**Looking among crystals of space group I4/mmm for one with a given density**

The search covers 9 crystals of space group I4/mmm, looking for a density of 8.9 g/cm³ within 0.3 g/cm³, and each candidate is calculated individually with PBEsol in the unnamed code.

Below are the candidates together with their mean atomic mass, which is known already.

| candidate | mean atomic mass (u) |
|---|---|
| P | 31 |
| Mo | 96 |
| MgSi3 | 27 |
| TiBe12 | 12 |
| TaSi3 | 66 |
| Sr | 88 |
| HfH2 | 60 |
| InP | 73 |
| Cd | 112 |

Since earlier results for crystals of space group I4/mmm show that a higher mean atomic mass mostly comes with a higher density, that relation is used to decide which candidate to try.

The search begins with Sr, for which the density is 2.9 g/cm³. As the result lies below the target, the search continues with Cd, where the mean atomic mass is higher at 112 u, and obtains 8.8 g/cm³. This is the crystal we were looking for, so the search stops here.